### The biaxial strain in the (100) plane at which Y2ScInN4 (C2/m) reaches a target minimum direct gap

We want to find the biaxial strain in the (100) plane at which the minimum direct gap of Y2ScInN4 (C2/m) reaches 1.42 eV, within 0.01 eV. We answer this with calculations using LDA in Quantum ESPRESSO. The crystal structures were relaxed with PBE before these calculations. Only the following settings are possible for the runs: -1, 0, +1 and +2 %.

We begin with a run at 0 %. It gives 1.36 eV. That is too low. To find out which way to go, we make a second run at +2 %. The result is 1.42 eV. So the target of 1.42 eV is met within the tolerance. It took two runs.